The question here is at which biaxial strain in the (0001) plane the maximum zone-centre phonon frequency without LO shift of BN (P-6m2) reaches 1262 cm⁻¹, within 10 cm⁻¹. I answered it with rev-vdW-DF2 calculations in VASP 6.6.1. I should say that runs are possible at 0, +1.5, +3 and +4.5 % and at nothing in between.

The first run, at 0 %, gave 1345 cm⁻¹.

The first run was at one end of the available settings, and its result came out too high. That leaves only the settings on one side, so the next run used +3 %, which gives 1187 cm⁻¹.

A linear estimate from the last two runs gives about +1.6 %. The next run was therefore at +1.5 %, the nearest available setting, with a result of 1264 cm⁻¹.

That meets the target within the tolerance, so there was no need to go further. In all, the search used three runs.